### Which of the crystals of space group P-6m2 that contain gold has the bulk modulus we want

So we have 13 crystals of space group P-6m2 that contain gold to pick from. Target bulk modulus: 80.40 GPa, tolerance 3.00 GPa. Calculations are PET-OMat-S in UPET 0.3.1, one crystal at a time. First, the formation energy of each candidate. These come from earlier calculations.

```
candidate   formation energy (eV/atom)
Ba2AgAuP2                      -0.8138
Ag2AuPd                        -0.0590
Sr2AgAuP2                      -0.8419
CdNi2Au2Ge                      0.0178
Ca2AgAuP2                      -0.8193
V2CuAuSe4                      -0.3806
Sr2AgAuSb2                     -0.8104
RbTl6Au4                       -0.1232
Ba2CuAuAs2                     -0.8226
Nd2GaAu2Bi                     -0.6830
AgAuSn2                        -0.0997
RbAl6Au4                       -0.3642
Ag3Au3Sb2                       0.0090
```

Earlier results for crystals of space group P-6m2 that contain gold show a pattern. Those with a higher formation energy mostly have a higher bulk modulus. We use that to pick the next candidate. Let's begin with Sr2AgAuSb2. We get 44.82 GPa. That's below the target. We go for a higher formation energy: RbAl6Au4, with -0.3642 eV/atom. Result: 80.70 GPa. This crystal fits. The search ends here.